Suppose we want a crystal with a bulk modulus of 33.4 GPa, give or take 4.0 GPa, among 16 crystals that contain magnesium. We calculate the bulk modulus of the candidates one by one with PET-OMAD-S, using UPET.

Before starting, it helps to look at the mean nearest-neighbour distance of the candidates, which earlier calculations have already provided.

| candidate | mean nearest-neighbour distance (Å) |
|---|---|
| Mg5TeSe2S2 (Cm) | 2.602 |
| Mg2VGaP4 (I-4) | 2.340 |
| MgIn2GeN4 (I-4) | 1.975 |
| Mg2Zn2Te3S (Pm) | 2.550 |
| Ca2Mg4Bi3Sb (P3m1) | 2.966 |
| Mg2AlGaAu4 (P-6m2) | 2.691 |
| Li4MgZn3As4 (P-43m) | 2.561 |
| MgPb4Te2Se3 (R3m) | 3.024 |
| KMgF3 (cubic perovskite) | 2.161 |
| Mg3ZnSe4 (P-43m) | 2.500 |
| YMg2B6 (R-3m) | 2.057 |
| Mg2Cd6Se5S3 (R3m) | 2.737 |
| Mg3ZnSe4 (P3m1) | 2.518 |
| LaMg3 (Fm-3m) | 3.233 |
| Mg2Zn3TeS4 (R3m) | 2.385 |
| Mg2GeSnP4 (I-4) | 2.406 |

Our choice was guided by earlier results for crystals that contain magnesium, which show that those with a larger mean nearest-neighbour distance mostly have a lower bulk modulus.

We begin the search with Mg3ZnSe4 (P-43m) and obtain a bulk modulus of 49.4 GPa.

Since we are above the target, we look for a larger mean nearest-neighbour distance. For Mg2AlGaAu4 it is 2.691 Å, and the result is 103.0 GPa.

The result for Mg2AlGaAu4 does not fit the rule of thumb, since it lies further from the target than before. More than the mean nearest-neighbour distance must play a part, so we keep searching. Since we are above the target, we look for a larger mean nearest-neighbour distance. For LaMg3 it is 3.233 Å, and the result is 34.6 GPa.

So this is the crystal that was sought, and the search ends at this point.